Using LDA in FLEUR, we search for the pressure that gives NaMgAs (P4/nmm) a minimum direct gap of 1.034 eV, within 0.020 eV. We took the crystal structures as relaxed beforehand with PBEsol. Calculations were possible only at 0, 0.5, 1 and 2 GPa.

Our first run is at 0 GPa, and it comes out at 0.899 eV. Our first run used the outermost setting there is, and the value it gave is too low. That leaves just one side to explore, so we move on to 0.5 GPa, which yields 0.950 eV.

Going by a straight line through the last two runs, the target lies at about 1.32 GPa. So the next run is at 1 GPa, the nearest possible setting, which gives 1.000 eV. The step helped but fell short, so we push on to 2 GPa. The result is 1.094 eV. The settings 1 GPa and 2 GPa are neighbours, and the target of 1.034 eV lies between their results, yet neither result falls within the tolerance. The closer of the two is 1 GPa, with 1.000 eV. A straight line between the two results reaches 1.034 eV at about 1.36 GPa.